For La2In8Ir (P4/mmm), the density depends on strain along [110] under uniaxial stress. The aim is a value of 8.322 g/cm³, within 0.007 g/cm³. The calculations are done with r2SCAN in VASP. The settings at which a calculation may be performed are restricted to -2, -1, 0, +1 and +2 %.

A first calculation at 0 % gives 8.286 g/cm³. So far the result was too low. It is known that stretching a crystal usually lowers its density. That pointed to -1 % as the next setting. The run gave 8.325 g/cm³. The target is 8.322 g/cm³, and this is within the tolerance. We stop here. For exactly 8.322 g/cm³, interpolation between the runs gives about -0.92 %.